The question is which of 13 crystals that contain chlorine has a volume per atom of 17.3 Å³, within 0.5 Å³. We calculate the volume per atom one candidate at a time with PET-OMAD-S in UPET 0.3.1. Here is the known mean atomic mass for every candidate.

| candidate | mean atomic mass (u) |
|---|---|
| Na2CuCl3 (P-3m1) | 36 |
| Na2ScTlCl6 (P4/mmm) | 51 |
| RbLaCl4 (R-3m) | 61 |
| Na3LiCl4 (Pm-3m) | 27 |
| SnPbSbCl (Amm2) | 121 |
| Rb4I3Cl (Pm-3m) | 95 |
| Ag5Br2Cl3 (Immm) | 81 |
| Li5BrCl4 (I4/mmm) | 26 |
| K2TiBr2Cl4 (Imm2) | 48 |
| Hg2P3Cl (C2/c) | 88 |
| SrHCl (P4/nmm) | 41 |
| CaCl2 (fluorite) | 37 |
| SrClF (half-Heusler) | 47 |

For crystals that contain chlorine, earlier results point to a trend: the mean atomic mass and the volume per atom mostly rise together. So a higher mean atomic mass suggests a larger volume per atom, and we pick accordingly.

Our first run is on Ag5Br2Cl3, which gives 21.2 Å³.

Too high. Next is RbLaCl4, whose mean atomic mass is lower at 61 u, and it gives 31.0 Å³.

The result for RbLaCl4 moved away from the target, against the rule of thumb, so mean atomic mass is clearly not the whole story. We carry on. Since the value is too high, we try Li5BrCl4, which has a lower mean atomic mass of 26 u. Result: 17.0 Å³.

The search is done, since this crystal is the match. Total: three runs.